The target is a change in volume per atom of 2.24 %, with a tolerance of 0.10 %, among 11 antimony-doped crystals. Each candidate is calculated separately with PBEsol in the unnamed code. For each candidate, the distance to the site's neighbours from earlier calculations is as follows.

```
candidate	crystal structure	defect	mean distance to neighbours (Å)
Cu2GeS3	Imm2	Sb-doped, cell of 30 atoms	2.507
NiSi	Pnma	Sb-doped, cell of 32 atoms	2.548
Al5In3P8	Cm	Sb-doped, cell of 32 atoms	2.614
ZrTiPb2O6	P4mm	Sb-doped, cell of 40 atoms	1.930
In2CuAgTe2Se2	C2	Sb-doped, cell of 32 atoms	2.684
HgTe	P3_221	Sb-doped, +2.25% biaxial strain in the (0001) plane, cell of 24 atoms	2.711
SiGe3O8	C2/m	Sb-doped, cell of 48 atoms	2.000
AgInTe2	I-42d	Sb-doped, cell of 32 atoms	2.729
SrSiO3	C2/c	Sb-doped, cell of 30 atoms	1.971
SnSiO4	C222_1	Sb-doped, cell of 24 atoms	1.987
AgAuTe4	P2/c	Sb-doped, cell of 24 atoms	2.991
```

Earlier results for antimony-doped crystals show that those with a larger distance to the site's neighbours mostly have a smaller change in volume per atom. That guides the choice of the next candidate. For Sb-doped SiGe3O8, the first candidate, the result is 4.25 %. The last result lies above the target. Going to a larger distance to the site's neighbours, the choice is Sb-doped NiSi with 2.548 Å, giving 2.74 %. A straight line through the last two results puts the target at a distance to the site's neighbours of about 2.729 Å. Of the remaining candidates, Sb-doped AgInTe2 comes closest with 2.729 Å, and it gives −0.36 %. Linearly, the last two results point to a distance to the site's neighbours near 2.577 Å. The next candidate is Sb-doped Al5In3P8, whose distance to the site's neighbours of 2.614 Å is nearest, and it gives 2.28 %. That result is within the tolerance of the target, so this is the crystal the search was after.